Here there are 15 films that contain silicon, and the goal is the one whose work function comes to 3.83 eV, within 0.04 eV. Each candidate is calculated separately with PBEsol, using the unnamed code. From earlier calculations we already know the mean nearest-neighbour distance of each candidate, which is listed here:

```
candidate           crystal structure                     film  mean nearest-neighbour distance (Å)
Ti2ReMoSi2(10-10)                   –   8 Å, Mo at the surface                                 2.48
Zr2Hf13Si10(101)                    –   8 Å, Zr at the surface                                 2.60
Co2Si(100)                       Pnma                    4.8 Å                                 2.27
Ti2SiGe(010)                     C2/m                    5.4 Å                                 2.62
NiPdSiGe(100)                  Pmn2_1                    6.9 Å                                 2.32
NiPtSi2(010)                        –  12 Å, Pt at the surface                                 2.31
W2MoSi5Ge(010)                     Cm                    9.1 Å                                 2.53
IrRuSi2(110)                        –  15 Å, Ru at the surface                                 2.46
Ti2NiPtSi2(100)                Pmn2_1                    7.4 Å                                 2.39
AlFe4Si2(001)                       –  10 Å, Si at the surface                                 2.41
W2SiC(11-20)                    P-6m2                    7.4 Å                                 2.19
Sc2Pt3Si2(010)                   Pbam                    8.7 Å                                 2.53
CoNi2PtSi2Ge2(001)                  –   9 Å, Pt at the surface                                 2.36
CaCo2Si2(100)                  I4/mmm                    9.6 Å                                 2.37
ZrHfTi2Si4(100)                     –  10 Å, Hf at the surface                                 2.55
```

What guides the choice is a trend in earlier results for films that contain silicon: where the mean nearest-neighbour distance is larger, the work function is mostly smaller. Beginning with W2MoSi5Ge(010), we get a work function of 4.42 eV. The value lies above the target. A crystal with a larger mean nearest-neighbour distance should help, so Zr2Hf13Si10(101) (2.60 Å) is next, giving 3.73 eV. We're below the target, so we pick ZrHfTi2Si4(100), whose mean nearest-neighbour distance of 2.55 Å is smaller. That gives 3.83 eV. With that result, close to 3.83 eV, this crystal is the one the search was looking for.